Selecting, from crystals of two elements, a crystal of given maximum atomic spin moment

Among 13 crystals of two elements, one with a maximum atomic spin moment of 0.693 μB within 0.080 μB is sought. Candidates are calculated one after the other with PBEsol using Quantum ESPRESSO 7.5.

Values of the density of states near the Fermi level, obtained in earlier calculations, are available for all candidates and are given below.

| candidate | DOS within 0.2 eV of the Fermi level (states/eV per atom) |
|---|---|
| Fe2Co5 (C2/m) | 0.949 |
| Co3Rh (P-6m2) | 0.993 |
| MnFe3 (P4/mmm) | 1.022 |
| Ni7Pd (P2/m) | 1.625 |
| CrAu3 (Cu3Au type) | 0.480 |
| CoCu2 (CdI2 type) | 0.784 |
| Fe2Si (P-3m1) | 0.582 |
| Fe3As (Pm-3n) | 0.658 |
| Ni3Pd (Imm2) | 1.933 |
| MnO (P4_2/mmc) | 0.519 |
| Ni3Cu (I4/mmm) | 1.247 |
| Co3Ag2 (R-3m) | 0.848 |
| MnFe4 (I4/mmm) | 0.982 |

For crystals of two elements, previous results suggest that the density of states near the Fermi level and the maximum atomic spin moment tend to move in opposite directions: those with a higher density of states near the Fermi level mostly have a smaller maximum atomic spin moment. This serves as a guide in the present search.

The search begins with MnFe3, for which the calculation gives 2.359 μB. This value is too high, so a crystal with a higher density of states near the Fermi level is considered next: Ni3Pd, whose density of states near the Fermi level is 1.933 states/eV per atom. It gives 0.746 μB. This crystal is therefore the one that was sought, and the search ends after two runs.